### Finding the biaxial strain in the (001) plane that gives TiWO4 (Pmn2_1) a chosen strain normal to the plane

The question is which biaxial strain in the (001) plane brings the strain normal to the plane of TiWO4 (Pmn2_1) to -2.53 %, within 0.20 %. Calculations with PBEsol in VASP answer it. The available settings are -2, -1, +1 and +2 %. No others can be run.

Run one is at -1 %. It gives 1.23 %. The value so far is too high. It is known that a crystal that is stretched in a plane usually gets thinner across it. This points to +1 %. The run there gave -1.26 %. The linear estimate from the last two runs is about +2.0 %. The closest setting on offer is +2 %. The result is -2.55 %. This matches the target within the tolerance. The search ends here.